We searched for the biaxial strain in the (100) plane that brings the density of Hg5TeS4 (I-4m2) to 7.829 g/cm³ within 0.010 g/cm³, calculating each setting with LDA in CP2K 2026.2. The available runs are restricted to 0, +1, +2 and +3 %, and intermediate settings were not computed.

The first run, at 0 %, gives 7.899 g/cm³. It is known that stretching a crystal usually lowers its density. As the value so far is too high, the search turned to +2 %, where the result was 7.751 g/cm³. By a linear estimate from the last two results the target lies near +0.9 %, so the next run was at +1 %, the closest available, giving 7.827 g/cm³. The result falls within the tolerance, so no further runs are needed. In total the search took three runs.